Search log for GaAs (wurtzite): which thickness of a film with (10-10) faces gives a mean nearest-neighbour distance of 2.468 Å, with a tolerance of 0.002 Å? Each point is a SevenNet-0 calculation in SevenNet. Runs can be done at 7, 10.5, 14 and 17.5 Å only.

Run 1, at 14 Å, comes out at 2.461 Å.

That is too low, and one run does not show which way to move, so a second run goes at 17.5 Å. It gives 2.467 Å.

Close enough to 2.468 Å. Done after two runs.